This section looks for a crystal among 12 crystals that contain silicon whose density is 5.79 g/cm³, within 0.30 g/cm³. Candidates are calculated one after another with PBEsol in VASP 6.6.1. Already available for all candidates is the mean atomic mass, given in this table.

| candidate | structure | mean atomic mass (u) |
|---|---|---|
| Si4GeSnN8 | P1 | 29.7 |
| HfSi2GeO8 | Pm | 36.3 |
| Ni5Pd2PtSi8 | Pm | 57.9 |
| Zr2SiO3 | P-6m2 | 43.1 |
| Co4PtRu2Si2Ge2 | P3m1 | 75.9 |
| BePt2Si | Heusler | 106.8 |
| LaGdSi4 | I-4m2 | 68.1 |
| Zn2SiH2O5 | Imm2 | 24.1 |
| Si3C3N8 | R-3m | 16.6 |
| ZrSiO4 | Fmmm | 30.6 |
| TiMoSi4 | F222 | 42.7 |
| TaSiC2 | R3m | 58.3 |

The choice of candidates follows a pattern seen in earlier results for crystals that contain silicon: a higher mean atomic mass mostly comes with a higher density.

The first candidate is Si3C3N8, and its density comes out as 4.07 g/cm³. With the result too low, ZrSiO4 follows, having a higher mean atomic mass of 30.6 u. It gives 2.13 g/cm³. The result for ZrSiO4 moved away from the target, against the rule of thumb, so mean atomic mass is not all that counts. The search goes on. With the result too low, TaSiC2 follows, having a higher mean atomic mass of 58.3 u. It gives 7.95 g/cm³. Following a straight line through the previous two results, a mean atomic mass of about 48.0 u should hit the target. The candidate nearest to that is Zr2SiO3 (43.1 u), giving 5.54 g/cm³. This is the crystal that was looked for, so the search ends here.